This section seeks the pressure that brings the density of RuMo4 (I4/mmm) to 10.41 g/cm³ within 0.01 g/cm³, using a series of PBE calculations in VASP. The set of settings at which calculations were possible is limited to 0, 1.5, 3 and 4.5 GPa.

The search begins at 0 GPa, where the value obtained is 10.29 g/cm³.

At this stage the result is too low. It is known that pressure raises the density, and the search therefore moves to 3 GPa. This setting gives 10.41 g/cm³. This lies within the tolerance around the target of 10.41 g/cm³, and the search ends after two runs.